## Matching a wanted formation energy among crystals that contain tantalum

Among 13 crystals that contain tantalum, we seek one whose formation energy is -0.80 eV/atom, within 0.06 eV/atom. Calculations with rev-vdW-DF2 in VASP 6.6.1 check the candidates one at a time. Earlier calculations supply one number per candidate: its mean nearest-neighbour distance. The table gives these numbers.

```
candidate         mean nearest-neighbour distance (Å)
HfTaSnTe6 (P3m1)                               2.8861
TaMoO4 (Pm)                                    2.0531
HfTaSnSe6 (P3m1)                               2.6702
TaCrTe4 (P2/m)                                 2.7260
HfTaSnS6 (P3m1)                                2.5337
TaSn2SbO6 (Pmm2)                               2.0450
TaWTeS3 (P3m1)                                 2.5024
TaCuRhRu (P4mm)                                2.6297
TaWSeS3 (P3m1)                                 2.4673
TaWMo2S8 (Cm)                                  2.4151
TaNbS4 (Cm)                                    2.4689
HfTa3Si4 (Pm)                                  2.5198
Ta2Te (P4/nmm)                                 2.8836
```

A rule of thumb guides the next pick. In earlier results for crystals that contain tantalum, those with a larger mean nearest-neighbour distance mostly have a higher formation energy.

1. We start with HfTaSnTe6. The result is -0.37 eV/atom.
2. That is too high. So the next crystal should have a smaller mean nearest-neighbour distance. We pick TaCrTe4, with 2.7260 Å. It gives -0.22 eV/atom.
3. TaCrTe4 breaks the rule of thumb. Its result is further from the target. Other things besides the mean nearest-neighbour distance matter. The search continues. To bring the value down, we need a smaller mean nearest-neighbour distance. TaWTeS3 has 2.5024 Å and gives -0.83 eV/atom.

That is close enough to -0.80 eV/atom. The search among the crystals ends here.